We look for the strain along [110] under uniaxial stress that brings the volume per atom of LiLaAg2 (P4/mmm) to 23.403 Å³, to within 0.005 Å³, with rSCAN calculations run in VASP. No setting other than -1.6, -0.8, 0, +0.8 and +1.6 % can be run.

At 0 %, the first result is 23.351 Å³.

The value so far is too low. Since stretching a crystal usually gives it more volume, the next setting is +1.6 %, which gives 23.404 Å³. The result is close enough to 23.403 Å³, and the search ends here.